A wanted elastic constant C11 among crystals that contain tin

An elastic constant C11 of 148 GPa is wanted, within 8 GPa. The candidates are 10 crystals that contain tin. Each is calculated in turn, with AM05 in VASP 6.6.1. Earlier work provides mean nearest-neighbour distance for each candidate, as listed in the following table.

| candidate | mean nearest-neighbour distance (Å) |
|---|---|
| SnTe (rock salt) | 3.150 |
| CsSnI3 (cubic perovskite) | 3.371 |
| ThPdSn (half-Heusler) | 2.905 |
| SnS (rock salt) | 2.873 |
| PtSn2 (fluorite) | 2.791 |
| BaSnO3 (cubic perovskite) | 2.242 |
| FeRu2Sn (Heusler) | 2.656 |
| SnC (zinc blende) | 2.179 |
| Mg2Sn (antifluorite) | 2.931 |
| GeSn (zinc blende) | 2.659 |

It has been found for crystals that contain tin that, where the mean nearest-neighbour distance is larger, the elastic constant C11 is mostly lower. This guides the search. A first calculation is made for SnTe. It gives 132 GPa. The value is too low. The next candidate, Mg2Sn, has a smaller mean nearest-neighbour distance (2.931 Å). For it, 73 GPa is obtained. The result for Mg2Sn moved away from the target. This goes against the rule of thumb. So the mean nearest-neighbour distance is not all that counts. The search is continued. With the result too low, the next pick was FeRu2Sn, whose mean nearest-neighbour distance was smaller at 2.656 Å. It gave 327 GPa. A straight line through the last two results puts the target at a mean nearest-neighbour distance of about 2.850 Å. Of the crystals left, SnS comes nearest, with 2.873 Å. It gives 152 GPa. With this crystal, the search is complete after four runs.